The question is at which biaxial strain in the (010) plane the in-plane stress of MgZn7O8 (Pm) reaches -2.02 GPa, within 0.30 GPa. Calculations with PBE in VASP answer it. Calculations are available only at -1.6, -0.8, +0.8 and +1.6 %, so the answer must be chosen from these settings.

In the first run, at -0.8 %, the value obtained is -1.40 GPa.

The value so far is too high. Since more stretching needs more tensile stress, the next run uses -1.6 %, which gives -2.72 GPa. No available setting meets the target. The results for -1.6 % and -0.8 %, which are neighbouring settings, bracket -2.02 GPa, but neither lies within the tolerance. The closer is -0.8 %, with -1.40 GPa, and a straight line between the two results reaches -2.02 GPa at about -1.18 %.